Among 13 crystals of four elements, a crystal with a minimum direct gap of 2.74 eV, within 0.20 eV, is sought. Each candidate is calculated in turn with r2SCAN using the unnamed plane-wave code.

Values of volume per atom for all candidates are available from previous calculations:

```
candidate          volume per atom (Å³)
ScHfTaO6 (P4_2nm)                12.080
HfSiGe2O8 (C2/m)                  9.649
ScTaPb2O6 (Fm-3m)                13.443
Mg6TeSeS4 (P3m1)                 24.909
BaSrPb2O6 (Imm2)                 15.325
V2MnCoSb2 (R3m)                  16.071
Al2Ga2InP5 (Imm2)                21.396
LuScSi2O7 (C2)                   11.971
CsLiMoO4 (F-43m)                 21.279
KScHf2O6 (Amm2)                  13.775
MgPbTeSe (R3m)                   27.749
Sr2HfSnO6 (Fm-3m)                13.659
BaLa2TiO6 (R32)                  17.828
```

Among crystals of four elements, those with a larger volume per atom have mostly had a smaller minimum direct gap in earlier results, and the search uses this as a guide.

The calculation for Mg6TeSeS4, chosen first, gives a minimum direct gap of 1.87 eV.

Too low. Moving to a smaller volume per atom, the next candidate is Al2Ga2InP5 (21.396 Å³), with a result of 1.74 eV.

Contrary to expectation, Al2Ga2InP5 gave a result further from the target, so the volume per atom is not the sole determinant. The search proceeds. With the result too low, the search turns to a smaller volume per atom. BaLa2TiO6, with 17.828 Å³, gives 2.62 eV.

At 2.62 eV, the result for BaLa2TiO6 meets the target. In total, three runs were made.